# Crystals of space group Fmm2 that contain nitrogen screened for a given band gap

The question was which of 9 crystals of space group Fmm2 that contain nitrogen would give a band gap of 3.51 eV, with a tolerance of 0.10 eV. Candidates were calculated one after the other with r2SCAN in VASP 6.6.1. Earlier calculations had given the volume per atom for every candidate. The values were as follows.

| candidate | volume per atom (Å³) |
|---|---|
| WMo3N4 | 10.1 |
| Hf4TaNb2VN8 | 10.9 |
| Y3GeN3O2 | 12.6 |
| TaNb3N4 | 10.8 |
| Ta5V3N8 | 10.0 |
| Lu3GeN3O2 | 12.0 |
| Al8SbAs4PN2 | 19.2 |
| La3GeN3O2 | 14.8 |
| Na4PC4N3 | 17.8 |

Among crystals of space group Fmm2 that contain nitrogen, earlier results indicated that the band gap was mostly larger where the volume per atom was larger. The search was guided by this.

First, WMo3N4 was calculated, giving a band gap of 0.00 eV. With the result too low, we chose Na4PC4N3, whose volume per atom of 17.8 Å³ was larger. Its calculation gave 3.57 eV. This was the crystal we had been looking for, and the search ended there.